The surface energy across films that contain tin: a search for a set value

The task is to find which of 17 films that contain tin has a surface energy of 0.852 J/m², within 0.050 J/m². The surface energy is calculated for one candidate at a time with SevenNet-0 in SevenNet. For each candidate, the mean nearest-neighbour distance from earlier calculations is given in the following table.

```
candidate          crystal structure    film  mean nearest-neighbour distance (Å)
Tl2CdSnTe4(100)                I-42m   8.7 Å                               3.0001
SnGeSiC(11-20)                  P3m1   3.7 Å                               2.0399
AuPtSn8(010)                    C222  11.8 Å                               2.8146
Cu2AgSn(100)                  P2_1/m  10.0 Å                               2.6405
Hf3SnO8(001)                    Immm   3.4 Å                               2.0506
Na2ZnSnO4(010)                  C2/m   4.7 Å                               2.0609
Sn3N4(0001)                   P6_3/m   8.6 Å                               2.0405
Ni3Sn4(001)                     C2/m  15.0 Å                               2.5741
CoSn(10-10)                   P6/mmm  15.1 Å                               2.5736
AlAu2Sn(11-20)                 P-6m2   4.1 Å                               2.6145
SnAs(001)                  rock salt  11.4 Å                               2.7759
Si4Ge2SnC3(11-20)                R3m   5.3 Å                               2.0084
GaCo2Sn(110)                  P4/mmm   8.6 Å                               2.5145
CuSn(10-10)                NiAs type   3.6 Å                               2.5801
Ni2AuSn(110)                 Heusler   6.5 Å                               2.6070
MgNi2Sn(110)                 Heusler   6.5 Å                               2.5665
NiCu2Sn(010)                  P2_1/m   4.3 Å                               2.5339
```

For films that contain tin, earlier results indicate that the surface energy is mostly lower where the mean nearest-neighbour distance is larger. This trend is used to select the next candidate.

1. Hf3SnO8(001) is calculated first. Its surface energy is 1.760 J/m².
2. As the result lies above the target, Cu2AgSn(100) is chosen next for its larger mean nearest-neighbour distance of 2.6405 Å. It yields 0.617 J/m².
3. Joining the two latest results by a straight line gives a mean nearest-neighbour distance of roughly 2.5192 Å for the target. Among those left, GaCo2Sn(110), with 2.5145 Å, lies nearest. Its result is 0.913 J/m².
4. A linear estimate from the last two results puts the target near a mean nearest-neighbour distance of 2.5405 Å. The nearest remaining candidate is NiCu2Sn(010) (2.5339 Å), which yields 0.929 J/m².
5. The result for NiCu2Sn(010) moved away from the target, contrary to the rule of thumb, so the mean nearest-neighbour distance alone does not determine the outcome. The search continues. Since the value exceeds the target, the search moves to a larger mean nearest-neighbour distance and takes Ni3Sn4(001) (2.5741 Å). Its result is 0.609 J/m².
6. The result is too low. The next candidate therefore has a smaller mean nearest-neighbour distance: MgNi2Sn(110), at 2.5665 Å, which gives 0.851 J/m².

With this result the target of 0.852 J/m² is met within the tolerance, and the search among the crystals ends here.